The question addressed is which biaxial strain in the (100) plane brings the density of Cs2Ni3P2I2 (Fmm2) to 4.952 g/cm³, within 0.006 g/cm³. Answers are obtained from PET-OMAD-S calculations carried out in UPET 0.3.1. Calculations are available only at the following settings: -1, -0.5, 0, +0.5 and +1 %.

The initial setting is +0.5 %. This gives 4.891 g/cm³.

The result up to this point is too low. Given that stretching a crystal usually lowers its density, the setting −0.5 % is examined next. It gives 4.952 g/cm³. This value satisfies the tolerance, and the search therefore ends.